We want the strain along [001] under uniaxial stress at which the effective electron mass of Nb2O5 (C2/m) reaches 0.571 mₑ, within 0.009 mₑ. PBEsol calculations in VASP answer this. We restrict the search to the settings we can compute, which are -1.2, 0, +1.2 and +2.4 %.

We begin with +2.4 %. This gives 0.696 mₑ. The first run used a setting at one end of the range and gave a value that is too high. Only settings on one side remain. The next run therefore uses +1.2 %, which gives 0.636 mₑ. Fit a straight line to the last two points. It predicts the target at about −0.1 %. At 0 %, the nearest setting, we obtain 0.577 mₑ. The result is within the tolerance, so no further run is needed.

Read the table from top to bottom to follow the runs as they happened.

```
strain (%)  electron mass (mₑ)
2.4                      0.696
1.2                      0.636
0                        0.577
```